# Finding the pressure at which SiGeSn2 (P3m1) reaches a wanted mean nearest-neighbour distance

For SiGeSn2 (P3m1), we ask which pressure gives a mean nearest-neighbour distance of 2.63 Å, with a tolerance of 0.01 Å, and answer it with PBE runs in GPAW 26.7.0. Runs can be performed at 0, 1.5, 3 and 4.5 GPa, but not at any intermediate setting.

Our first run is at 4.5 GPa and gives 2.58 Å. So far the value is too low. We know that pressure usually brings the atoms closer together, so the search continues with 3 GPa and obtains 2.60 Å. Going further in the same direction, to 1.5 GPa, yields 2.62 Å. That result meets the target of 2.63 Å within the tolerance, and we stop after three runs.